This memo sets out a search for the thickness of a film with (11-20) faces giving MoN (WC type) a mean nearest-neighbour distance of 2.1195 Å within 0.0050 Å, using MACE-MPA-0 calculations in MACE 0.3.16. For this study, calculations are possible at 4.3, 7.1, 10 and 12.8 Å and at no other setting.

The first run, at 7.1 Å, gives 2.0881 Å. The value is below the target. With only one point the direction is unknown, so we tried 12.8 Å, which gives 2.1192 Å. The result is within tolerance of the target of 2.1195 Å, and the search closes here.